We are looking among 12 crystals of space group F-43m that contain oxygen for one with a maximum zone-centre phonon frequency without LO shift of 1094.7 cm⁻¹, give or take 10.0 cm⁻¹. Candidates are calculated one by one with r2SCAN in the unnamed code. Earlier calculations give the following volume per atom for each candidate.

| candidate | volume per atom (Å³) |
|---|---|
| BaLiLuTeO6 | 12.2 |
| TiSiO4 | 20.5 |
| SnSiO4 | 22.2 |
| BeSO4 | 14.8 |
| SiPb6O8 | 20.1 |
| SiGe6O8 | 16.1 |
| BaLiScTeO6 | 12.0 |
| BaHfTiSnO6 | 13.3 |
| CaSO4 | 25.4 |
| BaSrHfTiO6 | 13.3 |
| Cu6SiO8 | 14.3 |
| SiSn6O8 | 18.5 |

For crystals of space group F-43m that contain oxygen, earlier results point to a trend: the volume per atom and the maximum zone-centre phonon frequency without LO shift mostly rise together. So a larger volume per atom suggests a higher maximum zone-centre phonon frequency without LO shift, and we pick accordingly.

The first candidate is SiSn6O8, and its maximum zone-centre phonon frequency without LO shift comes out at 832.1 cm⁻¹. Too low. Next is CaSO4, whose volume per atom is larger at 25.4 Å³, and it gives 1125.7 cm⁻¹. Above target, so on to SnSiO4, where the volume per atom is smaller (22.2 Å³). It gives 1107.9 cm⁻¹. A straight line through the last two results puts the target at a volume per atom of about 19.8 Å³. Of the crystals left, SiPb6O8 comes nearest, at 20.1 Å³, and it gives 828.4 cm⁻¹. From the last two runs, a linear estimate suggests a volume per atom near 22.1 Å³. TiSiO4 is closest among the rest at 20.5 Å³, and it comes out at 1094.1 cm⁻¹. This is the crystal we were looking for, so the search stops after five runs.